I want the biaxial strain in the (010) plane that brings the strain normal to the plane of AlGa6InN8 (Pm) to -0.536 %, within 0.060 %, and I find it through PET-OMat-S calculations in UPET. Calculations can be run at -1, -0.5, +0.5 and +1 %, but not at values in between or beyond these.

My first run is at -1 % and gives 0.621 %. The value so far is too high. Since a crystal that is stretched in a plane usually gets thinner across it, I moved to -0.5 %, which gave 0.303 %. The straight line through the last two results crosses the target at about +0.82 %. At the nearest setting, +1 %, I get -0.535 %. At +1 %, the result is -0.535 %, which meets the target. The search took three runs.